We look for a crystal with a Fermi velocity of 7.7 ×10⁵ m/s, allowing 0.2 ×10⁵ m/s. There are 11 candidates, all crystals of space group P4mm. The calculations use r2SCAN in GPAW, one candidate at a time. Before these calculations, the structures were relaxed with PBEsol. The table below gives the known mean atomic mass of each candidate.

```
candidate  mean atomic mass (u)
TiVMnFe                    52.4
TiVMnRu                    63.7
Ti2CoCu                    54.6
NiPdSi2                    55.3
Ti2CuRu                    65.1
CoNiSiGe                   54.6
TiAlCoRh                   59.2
AlGaNiRu                   64.1
Ti2AlCu                    46.6
TaNbW2                    160.4
NbW2Mo                    139.1
```

Among crystals of space group P4mm, earlier results link mean atomic mass and Fermi velocity. A higher mean atomic mass mostly means a higher Fermi velocity. We pick candidates on that basis.

TiVMnRu is calculated first. Its Fermi velocity is 4.6 ×10⁵ m/s. The value is too low. A higher mean atomic mass should help, so we try NbW2Mo (139.1 u). It gives 7.8 ×10⁵ m/s. This crystal fits. The search stops here.